Among 11 crystals of two elements, one with a minimum direct gap of 4.994 eV to within 0.300 eV is sought. Candidates are calculated one after another, using r2SCAN0 in VASP. The calculations used structures previously relaxed with HSE06+D3. The mean atomic mass of each candidate is already known and is listed below.

\begin{tabular}{lr}
\hline
candidate & mean atomic mass (u) \\
\hline
SnS2 (CdI2 type) & 61 \\
Te2C (rutile) & 89 \\
GaSe (R-3m) & 74 \\
CO2 (rutile) & 15 \\
CS2 (rutile) & 25 \\
Se2C (P4\_2/mnm) & 57 \\
CO2 (Pbcn) & 15 \\
GaS (R-3m) & 51 \\
CO2 (Pnma) & 15 \\
Se2C (rutile) & 57 \\
SiS2 (CdI2 type) & 31 \\
\hline
\end{tabular}

For crystals of two elements, earlier results indicate that the minimum direct gap is mostly smaller where the mean atomic mass is higher. This trend is used to select the next candidate.

The search begins with CO2 (rutile), which gives 9.858 eV.

This is above the target, so a crystal with a higher mean atomic mass is taken next: SnS2, with a mean atomic mass of 61 u. It gives 3.758 eV.

A straight line through the last two results places the target at a mean atomic mass of about 52 u. Of the remaining candidates, GaS comes closest, at 51 u, and gives 3.614 eV.

The result for GaS moved away from the target, contrary to the rule of thumb, so the mean atomic mass alone does not determine the outcome. The search continues. With the value too low, the next choice is SiS2, whose mean atomic mass of 31 u is lower. The calculation gives 3.879 eV.

As the result lies below the target, CS2 is chosen next for its lower mean atomic mass of 25 u. It yields 5.003 eV.

This lies within the tolerance, which identifies this crystal as the one sought.